### Finding the biaxial strain in the (0001) plane at which Sc2GaInSe6 (R3) reaches a target density

To find the biaxial strain in the (0001) plane that brings the density of Sc2GaInSe6 (R3) to 5.00 g/cm³ (tolerance 0.01 g/cm³), we ran a series of SevenNet-0 calculations in SevenNet. Only the settings 0, +1, +2 and +3 % are accessible in the present set of runs.

Our initial setting of +3 % gives 4.92 g/cm³. At this stage the result was too low. It is known that stretching a crystal usually lowers its density, so +1 % was chosen next, giving 5.00 g/cm³. No further settings were tried, as this value falls within the tolerance. The search thus required two runs.